Which of 12 crystals that contain scandium has an effective electron mass of 0.977 mₑ, within 0.030 mₑ? Candidates are calculated one by one, using WC in FLEUR. Relaxed structures from PBEsol served as the starting point for these calculations.

For each candidate, the band gap from previous calculations is tabulated below.

\begin{tabular}{lrr}
\hline
candidate & structure & band gap (eV) \\
\hline
ScIn2N3 & P3m1 & 0.675 \\
LuScO3 & P3m1 & 3.533 \\
YSc2InN4 & I-4m2 & 0.696 \\
ScGaInN3 & P3m1 & 1.549 \\
Sc2InN3 & P-3m1 & 0.980 \\
Sc2GaN3 & Immm & 0.796 \\
Sc2AlN3 & Imm2 & 2.304 \\
ScInN2 & Cm & 1.368 \\
ScTlF4 & P4/mmm & 4.449 \\
ScAl3O6 & R3 & 5.138 \\
YScAl2N4 & R-3m & 0.494 \\
Sc6GaInN8 & C2/m & 0.586 \\
\hline
\end{tabular}

The selection draws on earlier results for crystals that contain scandium, in which a larger band gap has mostly been accompanied by a larger effective electron mass.

1. First candidate: ScIn2N3, giving an effective electron mass of 0.130 mₑ.
2. Next comes Sc2AlN3, chosen for its larger band gap of 2.304 eV because the last result was too low, and it yields 0.922 mₑ.
3. This is below the target, so a crystal with a larger band gap was chosen next: LuScO3, whose band gap is 3.533 eV. It gives 0.979 mₑ.

The result lies within tolerance of the target of 0.977 mₑ, so the search closes with this crystal.